For Ga3AlN4 (Pm), the biaxial strain in the (001) plane is sought at which the minimum direct gap equals 2.44 eV, with a tolerance of 0.01 eV. The values are obtained from calculations with PBEsol in VASP. The set of permitted settings comprises -2.25, -1.5, -0.75 and 0 % and nothing beyond these.

At 0 %, the first run produces a value of 2.38 eV. Because the initial run employed an extreme setting and its result fell short of the target, the search can continue in one direction only. The setting -1.5 % is taken next and yields 2.48 eV. According to a linear estimate from the last two runs, the target lies at about -0.90 %. The calculation is carried out at -0.75 %, the nearest available setting, and produces 2.44 eV. This value lies within the tolerance, and the search concludes.